Choosing the biaxial strain in the (001) plane that gives BaCl2 (Pnma) a wanted band gap

The task is to find the biaxial strain in the (001) plane that gives BaCl2 (Pnma) a band gap of 8.384 eV. The result may differ from the target by 0.040 eV. Each run uses GLLB-SC in GPAW 26.7.0. The structures used here were not relaxed with the same method. Their relaxation had been done with PBEsol. The available settings are limited to -3.6, -2.4, -1.2 and 0 %.

The first run is at −2.4 %. It gives 8.310 eV. This is too low. With one run, the right direction is unknown. The second run uses −3.6 %. Its result is 8.129 eV. The last step went in the wrong direction. A run on the other side, at −1.2 %, gives 8.486 eV. Between −2.4 % and −1.2 % the result passes the target of 8.384 eV. Neither of these neighbouring settings lands within the tolerance. There is no further setting between them. The closest is −2.4 %, giving 8.310 eV. Linear interpolation places the target at about −1.9 %.

The table below lists all runs described above, in the order in which they were made.

| strain (%) | band gap (eV) |
|---|---|
| −2.4 | 8.310 |
| −3.6 | 8.129 |
| −1.2 | 8.486 |